Using r2SCAN in VASP, we searched for the pressure at which the density of Cd3SnTe2S2 (P4/mmm) equalled 6.521 g/cm³ within 0.010 g/cm³. The available settings were 0, 0.5, 1 and 2 GPa, and no calculations were made between or beyond them.

Starting at 0 GPa, we found 6.309 g/cm³. At this stage the value was too low. It is known that pressure raises the density. The search therefore continued with 0.5 GPa, and the result was 6.364 g/cm³. From the last two runs, a linear estimate put the target at about 1.93 GPa. The nearest setting we could use was 2 GPa. It gave 6.517 g/cm³. This was within the tolerance of the target, and the search ended after three runs.